Here 11 crystals of space group P-3m1 that contain sulfur are screened for a density of 2.9 g/cm³, within 0.1 g/cm³. The density of each candidate is computed separately with r2SCAN+D3(BJ)-ATM in the unnamed plane-wave code. The candidates and their known mean atomic masses are listed below.

\begin{tabular}{lr}
\hline
candidate & mean atomic mass (u) \\
\hline
Bi3Te2S & 152.37 \\
HfTiS4 & 59.10 \\
HfSn3S8 & 65.92 \\
In2SeS2 & 74.55 \\
Al2SeS2 & 39.41 \\
ZrTiS4 & 44.56 \\
Hf3SnS8 & 75.89 \\
V2Pd3S8 & 52.12 \\
In2SeS & 85.17 \\
Mo2Se3S & 76.81 \\
Ga2SeS2 & 56.51 \\
\hline
\end{tabular}

Among crystals of space group P-3m1 that contain sulfur, a higher mean atomic mass mostly goes with a higher density, as earlier results show. The search uses this to choose the next candidate.

Mo2Se3S is calculated first. The result is 6.4 g/cm³. Since the result is too high, Al2SeS2 is chosen next for its lower mean atomic mass of 39.41 u. It yields 2.9 g/cm³. The result meets the target of 2.9 g/cm³ within the tolerance. This crystal is the one sought, and the search ends after two runs.